# Crystals of space group R3m: selection of a candidate by minimum optical phonon frequency

Which of 12 crystals of space group R3m has a minimum optical phonon frequency of 37.8 cm⁻¹, to within 3.0 cm⁻¹? To answer this, candidates are calculated one after another with PET-OMat-S in UPET 0.3.1. Earlier calculations provide the bulk modulus for every candidate, as given in the following table.

```
candidate    bulk modulus (GPa)
ZnPbSeS                      39
Ti2NbMoC4                   280
Y3Sc3GaN7                   172
Zr3HfCN3                    232
Ti2Mo2C3                    215
Al2In3As3P2                  58
Si6GeC7                     202
Cd4HgSe5                     44
HfCrCN                      222
AlBSbN                      105
CdCuS2                       62
AlIn6Sb3As4                  43
```

Among crystals of space group R3m, a higher bulk modulus has in earlier results mostly gone with a higher minimum optical phonon frequency, and the selection is guided accordingly.

CdCuS2 is calculated first. Its minimum optical phonon frequency is 51.8 cm⁻¹.

The value is above the target. A lower bulk modulus is therefore sought, and ZnPbSeS (39 GPa) is calculated next, giving 37.0 cm⁻¹.

Accordingly, this is the crystal sought, and the search is concluded.